### Finding the biaxial strain in the (0001) plane that gives Ti (hcp) the wanted maximum zone-centre phonon frequency without LO shift

The aim was to find the biaxial strain in the (0001) plane at which Ti (hcp) has a maximum zone-centre phonon frequency without LO shift of 99.01 cm⁻¹, to within 0.60 cm⁻¹, using SevenNet-l3i5 calculations in SevenNet 0.13.0. Calculations are available only at -2.4, -1.6, -0.8 and 0 %, so the answer is limited to these settings.

The search began at 0 %, where the value is 111.08 cm⁻¹. With the first run at an extreme setting giving too high a value, there was only one way to go, and -1.6 % was run next, giving 102.59 cm⁻¹. By a linear estimate from the last two results the target lies near -2.27 %, so the next run was at -2.4 %, the closest available, giving 99.03 cm⁻¹. This is within the tolerance, which ends the search after three runs.